At what biaxial strain in the (001) plane is the in-plane stress of InCuTe2 (I-42d) equal to -0.585 GPa, within 0.100 GPa? We settle this with r2SCAN calculations in VASP. Keep in mind that the runs are limited to -2, -1, +1 and +2 %.

A first run at -2 % comes out at -1.299 GPa.

So far the result is too low. We know that more stretching needs more tensile stress. That points us to -1 %, and this run gives -0.627 GPa. That meets the target, so we stop after two runs.